One candidate at a time, GLLB-SC calculations in GPAW 26.7.0 give the minimum direct gap of 10 crystals of two elements, until one reaches 8.4 eV within 0.3 eV. The calculations use structures relaxed with PBE.

Each candidate's mean atomic mass is already available, as listed below.

```
candidate,structure,mean atomic mass (u)
GaF3,R-3c,32
CuCl,wurtzite,49
SiO2,P3_221,20
SrO,rock salt,52
MgTe,rock salt,76
Na2Te,antifluorite,58
ZnS,P3m1,49
SiGe5,P3m1,65
Si2Sn,C2/m,58
ZnP2,P2_1/c,42
```

In crystals of two elements, earlier results link a higher mean atomic mass mostly to a smaller minimum direct gap. This trend guides which candidate comes next.

The first candidate is ZnP2, with a minimum direct gap of 1.4 eV. The result is too low. Next is SiO2, whose mean atomic mass is lower (20 u), giving 9.9 eV. Since the value exceeds the target, GaF3 follows, with a higher mean atomic mass (32 u) and a result of 8.4 eV. This is within tolerance of the target, 8.4 eV, so this crystal is the one sought. The search took three runs.